At which pressure does the density of TiTaRu2 (P4/mmm) reach 12.10 g/cm³, within 0.02 g/cm³? We answer this with PBE calculations in VASP 6.6.1. The calculations can be run at 0, 2, 4 and 8 GPa and at no other settings.

Starting at 0 GPa, the result is 11.71 g/cm³. The value so far is too low. Since pressure raises the density, the next setting is 2 GPa, which gives 11.81 g/cm³.

A linear estimate from the last two points puts the target near 7.8 GPa. We run at 8 GPa, the closest setting, and get 12.10 g/cm³. The result lies within the tolerance, and the search ends after three runs.